The question here is at which biaxial strain in the (0001) plane the mean nearest-neighbour distance of TiWSe3S (P3m1) reaches 2.5157 Å, within 0.0010 Å. It is answered with PBE+D3(BJ) calculations in VASP 6.6.1. Calculations for this entry are available only at 0, +1, +2 and +3 %.

A first calculation at 0 % returns 2.4993 Å.

So far the result is too low. It is known that stretching a crystal usually moves its atoms apart, so +1 % is the natural next step, and it gives 2.5071 Å.

By a linear estimate from the last two runs, the target should lie near +2.1 %. Using the closest available setting, +2 %, gives 2.5154 Å.

This result lies within the tolerance, and the search ends.

The runs described above are listed in the table below in the order in which they were made.

```
strain (%)  mean nearest-neighbour distance (Å)
0                                        2.4993
1                                        2.5071
2                                        2.5154
```